# The volume per atom of SiC (zinc blende) as a function of share of C replaced by Ge, with a search for a target value

Here I determine, with PBEsol calculations in VASP, the share of C replaced by Ge at which SiC (zinc blende) has a volume per atom of 12.9 Å³ within 0.5 Å³. I can give results for 0, 25, 50, 75 and 100 % only, since these are the settings at which runs are possible.

The run at 0 % comes first and gives 10.4 Å³. The first run uses the setting at one end of the range and gives a value that is too low. Only settings on one side remain, so 25 % comes next. It gives 12.6 Å³. This result is within the tolerance, which ends the search after two runs.